For HfS2 (CdI2 type), we look for the pressure that brings the lattice parameter a to 3.5865 Å, within 0.0050 Å. Each run uses optB88-vdW in CP2K 2026.2. The runs are limited to 0, 2, 4 and 8 GPa, and nothing in between.

The first run, at 0 GPa, gives 3.6309 Å. Right now we are too high. Here the physics helps: pressure usually shortens the lattice parameters. That points us to 2 GPa, which gives 3.6024 Å. If we draw a straight line through the last two points, it reaches the target near 3.1 GPa. We run the closest available setting, 4 GPa, and get 3.5767 Å. We end up stuck between 2 GPa and 4 GPa. They are neighbours, and 3.5865 Å lies between their results, yet neither is within the tolerance. 4 GPa comes closest with 3.5767 Å. A straight line between the two puts the target at roughly 3.2 GPa.